Searching crystals of space group I4mm for a chosen formation energy

To find a formation energy of −1.247 eV/atom, within 0.080 eV/atom, among 10 crystals of space group I4mm, we evaluate the candidates one at a time with PBE+D3(BJ) in VASP. Earlier calculations supply the volume per atom for all candidates, and the table below lists them.

```
candidate	volume per atom (Å³)
In2AuBi2	25.861
CaZnSn2O4	17.611
In2AgBi2	25.886
LaY3I4O4	23.928
In2CuBi2	24.668
InAgSn	22.554
BiSb3Br4O4	20.114
LiPtSb3	20.435
ZnCu3O4	11.804
ZrGePb2O6	12.836
```

The choice follows a trend from earlier results for crystals of space group I4mm: those with a larger volume per atom mostly have a higher formation energy.

We begin with In2AgBi2 and obtain 0.050 eV/atom. That is too high, so the next candidate has a smaller volume per atom: LiPtSb3, at 20.435 Å³. It gives −0.197 eV/atom. The value lies above the target, and ZrGePb2O6, with a smaller volume per atom of 12.836 Å³, comes next. The calculation yields −2.039 eV/atom. The last two results, joined by a straight line, reach the target at a volume per atom of about 16.103 Å³. Next comes CaZnSn2O4, the closest left at 17.611 Å³, which gives −1.620 eV/atom. Too low, so we pick a crystal with a larger volume per atom. The choice is BiSb3Br4O4, at 20.114 Å³, which gives −1.227 eV/atom. This crystal is the one the search looks for, so the search ends.